The task is to find the strain along [111] under uniaxial stress at which the minimum direct gap of SrTiO3 (cubic perovskite) reaches 2.21 eV, within 0.02 eV. This is answered by calculations with PBEsol in GPAW. Calculations can be carried out only at the following settings: -4.5, -3, -1.5 and 0 %.

A first run is made at −1.5 %. It gives 2.09 eV. This value is too low. Since a single run does not show in which direction to move, a second run is made at −4.5 %. It gives 1.87 eV. Taking the last two runs and assuming a straight line, the target is expected near +0.1 %. The nearest possible setting is 0 %, and it gives 2.20 eV. This lies within the tolerance of the target value, and no further runs are needed.